Tuning the mean nearest-neighbour distance of CsPbCl3 (cubic perovskite) through the share of Cl replaced by I

At which share of Cl replaced by I does CsPbCl3 (cubic perovskite) reach a mean nearest-neighbour distance of 3.19 Å, within 0.02 Å? This is answered with r2SCAN calculations in GPAW 26.7.0. Only the settings 0, 33.3, 66.7 and 100 % are available for calculation.

A first calculation at 0 % gives 3.07 Å. At the starting setting, which lies at one end of the range, the value came out too low. All remaining candidates lie on one side of this setting. Of these, 66.7 % was run next. Its result is 3.26 Å. Drawing a straight line through the last two runs gives about 42 %. At 33.3 %, the nearest available setting, the result is 3.15 Å. The results for 33.3 % and 66.7 % lie on either side of the target of 3.19 Å. These two settings are neighbours in the available set. Both results miss the tolerance. The nearer one belongs to 33.3 % and equals 3.15 Å. The target would be reached at about 45 % on a straight line between them.